To find an ionisation energy of 5.74 eV within 0.04 eV among 15 films that contain tellurium, we calculated the candidates one at a time with LDA in GPAW. For the structures, we relied on a prior relaxation with PBEsol. The table below lists the band gap of each candidate, as found in earlier calculations.

\begin{tabular}{lrrr}
\hline
candidate & crystal structure & film & band gap (eV) \\
\hline
Ge2SnPb3Te6(110) & – & 10 Å, Ge at the surface & 0.38 \\
Hg5Te3Se2(110) & – & 12 Å, Se at the surface & 0.22 \\
MgZnCdTe3(10-10) & P6\_3mc & 11.6 Å & 1.48 \\
MgCdTeS(11-20) & P3m1 & 8.6 Å & 1.77 \\
BaTe(110) & – & 10 Å, Ba at the surface & 1.44 \\
MgCdTe2(110) & I-42d & 4.6 Å & 2.48 \\
MgZn2CdTe4(010) & Cm & 6.6 Å & 1.73 \\
HgTe(110) & – & 12 Å, Te at the surface & 0.36 \\
HgCdTe2(11-20) & P3m1 & 6.9 Å & 1.36 \\
Sb4Te3Se3(010) & C2/m & 4.1 Å & 1.24 \\
Pb2TeSe(11-20) & R-3m & 8.9 Å & 0.90 \\
Zn2HgTe3(11-20) & P3m1 & 8.8 Å & 1.21 \\
Zn2TeSe(100) & Pmn2\_1 & 8.3 Å & 1.98 \\
ZnCdTe2(11-20) & R3m & 6.6 Å & 1.60 \\
CdTe(10-10) & wurtzite & 7.9 Å & 1.28 \\
\hline
\end{tabular}

In earlier results for films that contain tellurium, the ones with a larger band gap have mostly had a higher ionisation energy too. We use this to pick the next candidate.

1. First up is Ge2SnPb3Te6(110). Its ionisation energy comes out at 4.80 eV.
2. Too low. We move to a larger band gap and try ZnCdTe2(11-20) (1.60 eV), which gives 5.44 eV.
3. A linear estimate from the last two results points to a band gap of about 2.17 eV. The closest remaining candidate is Zn2TeSe(100), at 1.98 eV, and it gives 5.76 eV.

This crystal is the one we were after, and the search ends.